## Finding the pressure at which Rb2AgPO4 (P2_1/m) reaches a chosen volume per atom

The aim here is to find the pressure at which the volume per atom of Rb2AgPO4 (P2_1/m) reaches 15.47 Å³, within 0.10 Å³. This is done with calculations using PBEsol in VASP 6.6.1. Calculations can only be carried out at the following settings: 0, 3, 6 and 9 GPa.

At 0 GPa, the first calculation gives 16.34 Å³. At this stage the value is too high. Since pressure lowers the volume per atom, the search moved to 6 GPa, and the calculation there gave 14.78 Å³. A linear estimate from the last two runs gives about 3.3 GPa. The next run is therefore made at 3 GPa, the nearest available setting, and gives 15.44 Å³. This is within the tolerance of the target, so the search ends here.